I want to find the strain along [1-100] under uniaxial stress at which the band gap of Ge3N4 (P6_3/m) reaches 2.239 eV, within 0.004 eV, using PBEsol calculations in GPAW. The settings open to me are -2.25, -1.5, -0.75 and 0 %, and nothing else.

Starting at 0 %, I get 2.170 eV.

My starting point was already at the end of the range, and the result there was too low. That leaves only one direction to go, so the next run was -0.75 %, which gave 2.207 eV.

Drawing a straight line through the last two points puts the target near -1.40 %. At -1.5 %, the nearest available, the result is 2.237 eV.

That matches 2.239 eV within tolerance. Done.